Target band gap: a search over crystals of space group F-43m

Target: a band gap of 4.15 eV, within 0.08 eV. Candidates: 8 crystals of space group F-43m. Each is calculated with PBE in FLEUR MaX-R8.1, one at a time. Structures were taken from an earlier relaxation with PBEsol.

For each candidate, the mean atomic mass is known in advance. The values are:

```
candidate	mean atomic mass (u)
TiSiO4	23.3
BaSrFeH6	31.9
MnInAgPd	96.0
AgAu2Sn	155.1
ZnGa4CdO8	41.8
NbV4Mo	65.4
LaGdPt4	179.4
CsKInAgCl6	60.7
```

The choice is guided by earlier results for crystals of space group F-43m. In these, the band gap is mostly smaller where the mean atomic mass is higher.

1. NbV4Mo is calculated first. The band gap is 0.00 eV.
2. The result falls short of the target. We move to TiSiO4, with a lower mean atomic mass of 23.3 u, and get 4.13 eV.

That is within the tolerance, so this crystal is the one sought. The search took two runs.